This entry searches 11 aluminium-doped crystals that contain nitrogen for a gap between filled and empty levels of 0.85 eV. A deviation of 0.05 eV is accepted. Each candidate is calculated in turn with PBEsol in Quantum ESPRESSO. The following table shows the change in volume per atom for each candidate. The values come from earlier calculations.

```
candidate   crystal structure                      defect  change in volume (%)
SiGe5N8                    Pm  Al-doped, cell of 28 atoms                   0.3
Sr2ZnN2                I4/mmm  Al-doped, cell of 25 atoms                   0.5
Sc2GaN3                 P-3m1  Al-doped, cell of 24 atoms                  -0.7
Ge3N4                   I-43d  Al-doped, cell of 28 atoms                   0.3
Si2Ge3SnN8               Imm2  Al-doped, cell of 28 atoms                   1.1
ScGaInN3                 P3m1  Al-doped, cell of 24 atoms                  -0.7
Sc3InN4                  P2/c  Al-doped, cell of 32 atoms                  -2.0
YSc2N3                   Immm  Al-doped, cell of 30 atoms                  -1.2
Ga2InN3                P6_3mc  Al-doped, cell of 36 atoms                  -0.4
In6As5N                  P31m  Al-doped, cell of 36 atoms                  -1.4
Sc2InN3                  Immm  Al-doped, cell of 30 atoms                  -1.4
```

For aluminium-doped crystals that contain nitrogen, the change in volume per atom and the gap between filled and empty levels tend to move in opposite directions. A larger change in volume per atom usually means a smaller gap between filled and empty levels. The search uses this pattern.

The calculation for Al-doped YSc2N3 comes first. Its gap between filled and empty levels is 0.03 eV. A result that is too low calls for a smaller change in volume per atom. The candidate Al-doped Sc3InN4 has -2.0 %. It yields 0.85 eV. This result meets the target of 0.85 eV. The search ends with this crystal.